# Strain along [0001] under uniaxial stress as a control on the density of Th2Sn3Bi3 (R-3m)

At which strain along [0001] under uniaxial stress does the density of Th2Sn3Bi3 (R-3m) reach 10.445 g/cm³, within 0.010 g/cm³? I answer this question with calculations using r2SCAN in the unnamed code. Calculations are available only at the following settings: -3, -1.5, 0, +1.5 and +3 %.

The run at 0 %, with which I began, gives 10.498 g/cm³.

The value so far is too high. Since stretching a crystal usually lowers its density, I move to +1.5 %, which gives 10.444 g/cm³. The result falls within the tolerance, and two runs were enough to reach it.